At which shear strain between [100] and [010] does the minimum direct gap of Y2Sc3Al2InN8 (Pmm2) come to 1.62 eV, within 0.01 eV? We answered this with HSE06+D3(BJ)-ATM calculations in the unnamed code. Structural relaxation had been done with r2SCAN before these calculations. Only 0, +1.8, +3.6 and +5.4 % are available as settings for the runs.

We started at 0 %. This gives 1.74 eV. Since the first run used an extreme setting and came out too high, the search could only continue in one direction. +3.6 % was next and gave 1.67 eV.

A straight line through the last two runs reaches the target at about +6.2 %. The nearest available setting is +5.4 %, which gives 1.61 eV. This is within the tolerance, and the search ends.